## Search over strain along [11-20] under uniaxial stress for a target transverse strain of SiGe (P-6m2)

The task is to find the strain along [11-20] under uniaxial stress at which the transverse strain of SiGe (P-6m2) reaches -0.20 %, within 0.04 %. This is determined by calculations with PBEsol in VASP. Calculations are available only at the following settings: -2, -1, +1 and +2 %.

A first calculation at -2 % yields 0.37 %. The last value is too high. Because a crystal that is stretched in one direction usually shrinks across it, the search moves to +1 %. The result there is -0.19 %. The deviation from the target is within the tolerance, which ends the search.